**The longitudinal speed of sound across crystals of space group Cmm2: finding a match to a target**

We have 10 crystals of space group Cmm2 and want one with a longitudinal speed of sound of 5.23 km/s, give or take 0.09 km/s. The longitudinal speed of sound is obtained from PET-OMat-S calculations in UPET 0.3.1, for one candidate after another.

The following table collects the mean nearest-neighbour distance of the candidates, as found in earlier calculations.

```
candidate,mean nearest-neighbour distance (Å)
ZrFe3Mo3Si6,2.510
TaWMo2Si8,2.627
TaNbWMo3,2.754
NbW2Mo3,2.736
VFe7B4,2.151
ZrFe3Mo3Ge6,2.609
ZrFe3Mo3Sn6,2.776
Hf2NbFeO8,2.027
Mg3CdSe2S2,2.523
Mg3Be3Cd2S8,2.298
```

We choose with a rule drawn from earlier results for crystals of space group Cmm2: a larger mean nearest-neighbour distance mostly means a lower longitudinal speed of sound.

Our first choice is ZrFe3Mo3Ge6. Its longitudinal speed of sound is 5.78 km/s. Too high. The next candidate, TaNbWMo3, has a larger mean nearest-neighbour distance (2.754 Å) and gives 5.27 km/s. That matches 5.23 km/s within the tolerance, so this crystal is the one sought, found after two runs.